The biaxial strain in the (100) plane is varied until the electronic permittivity of Sc2AlInN4 (I-4m2) lies within 0.01 of 8.72. The electronic permittivity is obtained with PBEsol in VASP. Only the settings -0.8, 0, +0.8 and +1.6 % are available for calculation.

At 0 %, the first run yields 8.60. The result is below the target. A second run at +1.6 % is needed to find the direction. It gives 8.72. The target is met within the tolerance. The search ends with this run.